This section searches for the strain along [0001] under uniaxial stress that gives AlBN2 (P3m1) an electronic permittivity of 5.03, within 0.01, using PBEsol in Quantum ESPRESSO. The workflow can run calculations only at -1.2, 0, +1.2 and +2.4 %.

At −1.2 %, the first calculation gives 4.90.

The first run used the setting at one end of the available range, and its result was too low. That leaves only the settings on one side, so the workflow moves on to +1.2 %, which gives 4.98.

A linear estimate based on the last two runs points to about +2.7 %. At +2.4 %, the closest setting available, we obtain 5.03.

Since this is close enough to 5.03, within the tolerance, no further runs are needed. The search took three runs in total.